I had 13 crystals that contain zinc and wanted one with a minimum direct gap of 0.805 eV, give or take 0.100 eV. Using PBEsol+U in VASP 6.6.1, I calculated the minimum direct gap for one candidate after another. All structures were first relaxed with PBEsol, and the calculations start from those.

For every candidate, the mean atomic mass is already known:

| candidate | structure | mean atomic mass (u) |
|---|---|---|
| Sc3Zn2AlO8 | R-3m | 30 |
| Zn2Sn2AsP3 | C2 | 67 |
| ZnCdC2O6 | R-3 | 30 |
| Mg4ZnO5 | I4/mmm | 24 |
| ZnS | zinc blende | 49 |
| KZnF3 | cubic perovskite | 32 |
| ZnF2 | rutile | 34 |
| CdZnS2 | P3m1 | 60 |
| Zn2AlGa3O8 | R-3m | 35 |
| TiZnO3 | Imma | 32 |
| Mg3Zn2CdO6 | Cm | 34 |
| Mg2ZnHg3O6 | C2/m | 68 |
| Zn4Te2SeS | Amm2 | 78 |

Earlier results offer a useful hint for crystals that contain zinc. Those with a higher mean atomic mass mostly have a smaller minimum direct gap, so I chose with that in mind. The search opens with Mg3Zn2CdO6, whose minimum direct gap turns out to be 1.662 eV. Since the value is too high, I chose Zn2AlGa3O8, with a mean atomic mass of 35 u, which is higher. The result is 3.080 eV. Against the rule of thumb, the result for Zn2AlGa3O8 drifted away from the target. The mean atomic mass alone does not decide, and I went on. Since the value is too high, I chose CdZnS2, with a mean atomic mass of 60 u, which is higher. The result is 1.496 eV. Fitting a straight line to the last two results suggests a mean atomic mass of about 71 u. The nearest remaining candidate, Mg2ZnHg3O6 with 68 u, gives 1.942 eV. That step with Mg2ZnHg3O6 took me further from the target, which shows that the mean atomic mass is not everything. The search goes on. Since the value is too high, I chose Zn4Te2SeS, with a mean atomic mass of 78 u, which is higher. The result is 0.848 eV. With this, the search is over: this crystal is the one I was after.